Which of 14 crystals of two elements has a minimum direct gap of 4.410 eV within 0.200 eV? Minimum direct gap is calculated one candidate at a time with vdW-DF3-opt1 in Quantum ESPRESSO.

From previous calculations, the candidates have the following volumes per atom:

```
candidate           volume per atom (Å³)
CdTe (R3m)                         34.77
GaAs (zinc blende)                 22.58
Nb2O5 (C2/m)                       13.98
HfO2 (Pbca)                        13.00
WO3 (P4/ncc)                       13.41
CaF2 (fluorite)                    13.24
GaN (NiAs type)                     9.74
HfS2 (CdI2 type)                   21.76
Sb2Te3 (P-3m1)                     32.98
SrC2 (C2/m)                        18.69
SiO2 (Pa-3)                         7.43
GaSe (R3m)                         24.29
SiO2 (rutile)                       7.90
AlAs (wurtzite)                    23.02
```

Earlier results for crystals of two elements show that a larger volume per atom mostly goes with a smaller minimum direct gap. This guides the choice of candidates.

CdTe first. Its minimum direct gap comes out as 0.580 eV.

Since the result falls short, the next pick has a smaller volume per atom: SrC2 at 18.69 Å³, yielding 2.538 eV.

Since the target is undershot, the next candidate is GaN, whose volume per atom is smaller at 9.74 Å³, and it returns 1.493 eV.

Against the rule of thumb, the result for GaN moved away from the target. Volume per atom alone does not decide it. Search continues. Since the result falls short, the next pick has a smaller volume per atom: SiO2 (Pa-3) at 7.43 Å³, yielding 4.321 eV.

Close enough to 4.410 eV, so this is the crystal sought.